At which pressure does the lattice parameter a of In2AsP (P-4m2) reach 4.2260 Å, within 0.0040 Å? This is answered here by calculations with PBEsol in CP2K 2026.2. Keep in mind that runs exist only for 0, 1, 2 and 4 GPa, so the answer must be one of these settings.

The search starts at 0 GPa, and the value there is 4.2603 Å. Because pressure usually shortens the lattice parameters, a result that is too high tells us which side to search on. The next run uses 1 GPa and gives 4.2370 Å. The direction was right but the step too short. A run further on, at 4 GPa, gives 4.1781 Å. From the last two runs, a linear estimate places the target at roughly 1.6 GPa. The next run is at 2 GPa, the closest available setting, and yields 4.2159 Å. The search ends without a match. Settings 1 GPa and 2 GPa sit next to each other and their results enclose 4.2260 Å, yet both fall outside the tolerance. The best available choice is 2 GPa, giving 4.2159 Å, and a straight line between the two results would reach the target near 1.5 GPa.